At what biaxial strain in the (100) plane does the density of BaZr2PbO6 (Amm2) come to 7.360 g/cm³ (within 0.020 g/cm³)? To find out, we ran PET-OMAD-S+D3(BJ) calculations in UPET. Only a fixed set of settings is available for runs, namely -3, -2, -1 and 0 %.

Our first run is at 0 %, with a result of 7.256 g/cm³. We know that stretching a crystal usually lowers its density. With the current value too low, that points toward -2 %, which comes out at 7.470 g/cm³.

A straight line through the last two runs reaches the target at about -1.0 %. The nearest available setting is -1 %, which gives 7.362 g/cm³. This is close enough to the target of 7.360 g/cm³, which ends the search after three runs.